## Selecting one of the films with (11-20) faces by electron affinity

Among 11 films with (11-20) faces, I searched for one with an electron affinity within 0.090 eV of 2.084 eV, calculating the candidates one at a time with HSE06@PBE in GPAW. All calculations start from structures that I relaxed earlier with PBEsol. I start from the band gaps obtained in earlier calculations, which the table below gives for each candidate.

<table>
<tr><th>candidate</th><th>crystal structure</th><th>film</th><th>band gap (eV)</th></tr>
<tr><td>K4ZnP2(11-20)</td><td>R-3m</td><td>11.2 Å</td><td>1.22</td></tr>
<tr><td>LiAlO2(11-20)</td><td>R-3m</td><td>7.0 Å</td><td>4.91</td></tr>
<tr><td>In3AsP2(11-20)</td><td>P3m1</td><td>8.4 Å</td><td>1.74</td></tr>
<tr><td>Al3SbAs2(11-20)</td><td>P3m1</td><td>10.3 Å</td><td>1.10</td></tr>
<tr><td>AlInAsP(11-20)</td><td>R3m</td><td>8.2 Å</td><td>1.93</td></tr>
<tr><td>MgCdSeS(11-20)</td><td>R3m</td><td>8.3 Å</td><td>3.02</td></tr>
<tr><td>CdSe(11-20)</td><td>wurtzite</td><td>6.4 Å</td><td>2.57</td></tr>
<tr><td>NaSbTeSe(11-20)</td><td>R3m</td><td>10.6 Å</td><td>1.24</td></tr>
<tr><td>Al2BAs3(11-20)</td><td>P3m1</td><td>9.5 Å</td><td>1.14</td></tr>
<tr><td>SnC(11-20)</td><td>wurtzite</td><td>3.5 Å, H-capped</td><td>4.60</td></tr>
<tr><td>Ag2IBr(11-20)</td><td>R3m</td><td>6.7 Å</td><td>2.99</td></tr>
</table>

I relied on a trend seen in earlier results for films with (11-20) faces: where the band gap is larger, the electron affinity mostly falls. The first candidate is NaSbTeSe(11-20), and its electron affinity comes out as 3.565 eV. That is too high, so I turned next to a crystal with a larger band gap: MgCdSeS(11-20), whose band gap is 3.02 eV. It gives 3.655 eV. Against the rule of thumb, MgCdSeS(11-20) took the result further from the target. The band gap alone does not decide the outcome, and the search goes on. Since the result is too high, the next candidate has a larger band gap. I chose LiAlO2(11-20) (4.91 eV), which gives 2.034 eV. I therefore take this crystal as the answer to the search, after three runs in total.